Tuning the mean nearest-neighbour distance of AlGa2N3 (Imm2) through the strain along [010] under uniaxial stress

At which strain along [010] under uniaxial stress does the mean nearest-neighbour distance of AlGa2N3 (Imm2) come to 1.903 Å, within 0.001 Å? This question is answered here with r2SCAN calculations in the unnamed plane-wave code. Only the settings -1, 0, +1 and +2 % were available for the runs.

A first run was made at +2 % and gave 1.913 Å. It is known that stretching a crystal usually moves its atoms apart. As the current value was too high, this pointed towards 0 %, and that run returned 1.907 Å. From a linear estimate based on the last two runs, the target should be reached at about -1.3 %. Running at the nearest available setting, -1 %, gives 1.903 Å. This meets the target of 1.903 Å within the tolerance, which brought the search to an end.